Target: a density of 4.60 g/cm³ for MgTiCu2O4 (C2/m), within 0.01 g/cm³. The biaxial strain in the (100) plane is varied. Runs use PBE in VASP 6.6.1. Runs are available only at 0, +1, +2 and +3 %.

At +2 %, the first run gives 4.53 g/cm³. Current value: too low. It is known that stretching a crystal usually lowers its density. That points to 0 %, which gives 4.67 g/cm³. A straight line through the last two runs reaches the target at about +1.0 %. The nearest setting available is +1 %. It gives 4.60 g/cm³. That is close enough to 4.60 g/cm³. Search done after three runs.